## The electron affinity of Rb2Se (antifluorite) as a function of thickness of a film with (110) faces: work so far

For Rb2Se (antifluorite), the task is to tune the thickness of a film with (110) faces until the electron affinity is 1.798 eV, within 0.010 eV. Each setting is calculated with PBE in the unnamed plane-wave code. The available settings are 5.7, 11.5, 17.2 and 23 Å, and any answer must come from this list.

The search begins at 17.2 Å, with a result of 1.832 eV. That is too high, and one run does not tell us which way to go, so we made a second run at 5.7 Å. It gives 1.593 eV. The target lies between the results at 5.7 Å and 17.2 Å, so the next run is at 11.5 Å, between the two. It gives 1.799 eV. That meets the target of 1.798 eV within the tolerance, which ends the search after three runs.